At which thickness of a film with (110) faces does the electron affinity of BeO (P4_2/mnm) reach 1.375 eV, within 0.020 eV? Calculations with r2SCAN in the unnamed code are used to answer this. Calculations are available at 4.9, 8.2, 11.4 and 14.7 Å and at no other settings.

At 11.4 Å, the starting point, the result is 1.333 eV. The value falls short of the target, but one run alone does not reveal which way the setting should change. A second run at 14.7 Å gives 1.312 eV. Because that step led away from the target, the next run goes to the other side, at 4.9 Å. It gives 1.761 eV. At 8.2 Å, between 4.9 Å and 11.4 Å, whose results enclose the target, the calculation gives 1.377 eV. This lies within the tolerance of the target, and the search ends after four runs.